This section determines which biaxial strain in the (001) plane brings the in-plane stress of ZnBeTeS (Cm) to -2.006 GPa within 0.200 GPa, using r2SCAN in VASP. Calculations are available only at -1.6, -0.8, +0.8 and +1.6 %.

A first calculation at +0.8 % yields 0.943 GPa.

So far the value is too high. It is known that more stretching needs more tensile stress. The next run accordingly used -1.6 % and obtained -2.005 GPa.

This lies within the tolerance, and the search ends after two runs.